This memo tracks a search: for Ba2YNbO6 (Fm-3m), what biaxial strain in the (110) plane brings the strain normal to the plane to 0.509 % within 0.100 %? Each run uses PBE in VASP 6.6.1. The choice is restricted to the settings we can actually run, which are -1.5, -0.75, +0.75 and +1.5 %.

We start at -1.5 % and get 1.125 %.

So far the result is too high. We know that a crystal that is stretched in a plane usually gets thinner across it, so that points to +0.75 % as the next setting. It gives -0.556 %.

A straight line through the last two runs reaches the target at about -0.68 %. The nearest available setting is -0.75 %, which gives 0.559 %.

That is inside the tolerance, so the search stops here after three runs.